## Control of mean nearest-neighbour distance in TaWMoSi6 (Cm) by shear strain between [100] and [010]

The task is to determine the shear strain between [100] and [010] at which the mean nearest-neighbour distance of TaWMoSi6 (Cm) reaches 2.560 Å, within 0.002 Å. This is addressed by calculations with LDA in SIESTA. Calculations are available only at the following settings: 0, +1.5, +3 and +4.5 %.

At 0 %, the initial run gives 2.605 Å. The first run used the setting at one end of the available range, and its result was too high. Only settings on one side therefore remain, and the next run uses +1.5 %. It gives 2.592 Å. Drawing a straight line through the two most recent results gives an estimate of about +5.2 %. At +4.5 %, the nearest setting available, the value is 2.559 Å. The result agrees with the target of 2.560 Å within the tolerance, so no further runs are needed.

The following table records all runs described above, in chronological order.

```
strain (%)  mean nearest-neighbour distance (Å)
0                                         2.605
1.5                                       2.592
4.5                                       2.559
```